The target is a band gap of 1.15 eV for ZnCd5S6 (R3), with a tolerance of 0.01 eV. The setting varied is the biaxial strain in the (0001) plane. Each run uses PBEsol in VASP 6.6.1. Only the settings -3, -2, -1 and 0 % were available for the runs.

A first calculation at 0 % returns 1.19 eV.

Since the first setting lies at one end of the range, a result that is too high leaves only one side open. The search moves to -2 %. This run gives 1.15 eV.

This value meets the target of 1.15 eV within the tolerance. The search is complete.